Calculations with PET-MAD-S 1.6+D3(BJ) in UPET are used to search 14 films that contain aluminium for one with a surface energy of 1.105 J/m², within 0.090 J/m². Only one candidate is calculated at a time.

For each candidate, the mean nearest-neighbour distance has been calculated previously. These values are collected in the table.

| candidate | crystal structure | film | mean nearest-neighbour distance (Å) |
|---|---|---|---|
| Y2ScAlN4(010) | C2/m | 4.9 Å | 2.09 |
| Al2GaInN4(010) | Cm | 4.9 Å | 1.86 |
| GaAlAs2(11-20) | P3m1 | 10.0 Å | 2.43 |
| AlGaIn2P4(11-20) | P3m1 | 6.1 Å | 2.40 |
| BaAl2Te4(100) | I422 | 16.9 Å | 2.76 |
| AlCuTe2(11-20) | P3m1 | 8.5 Å | 2.56 |
| ZnAlPS(11-20) | R3m | 17.2 Å | 2.30 |
| YSc2Al2N5(100) | C2/m | 13.8 Å | 2.02 |
| Al2Ga3InSb6(010) | Cm | 13.1 Å | 2.66 |
| Al2GaP3(100) | I-4m2 | 7.7 Å | 2.33 |
| AlCuS2(110) | I-42d | 5.7 Å | 2.21 |
| Al5SbAs3P(010) | Imm2 | 4.1 Å | 2.39 |
| Al2O3(100) | C2/m | 5.8 Å | 1.78 |
| GaAl3N4(11-20) | P3m1 | 7.9 Å | 1.84 |

For films that contain aluminium, earlier results indicate that the surface energy is mostly lower where the mean nearest-neighbour distance is larger. This trend is used in choosing the next candidate.

For AlGaIn2P4(11-20), taken first, the surface energy comes out as 0.885 J/m². A value below the target calls for a crystal with a smaller mean nearest-neighbour distance. The choice falls on Al2GaP3(100) (2.33 Å), which yields 1.119 J/m². This crystal meets the target within the tolerance, and no further candidates are examined after two runs.